Control of the density of ZnCdO2 (P3m1) through the share of Cd replaced by Mg

Using SevenNet-0 in SevenNet 0.13.0, we searched for the share of Cd replaced by Mg at which ZnCdO2 (P3m1) has a density of 5.47 g/cm³, within 0.09 g/cm³. Only 0, 33.3, 66.7 and 100 % are available as settings for the runs.

We started at 0 %. This gives 5.96 g/cm³. Since the first run used an extreme setting and came out too high, the search could only continue in one direction. 66.7 % was next and gave 4.82 g/cm³. A straight line through the last two runs reaches the target at about 29 %. The nearest available setting is 33.3 %, which gives 5.42 g/cm³. The target was 5.47 g/cm³, and this result is within the tolerance. The search ended after three runs.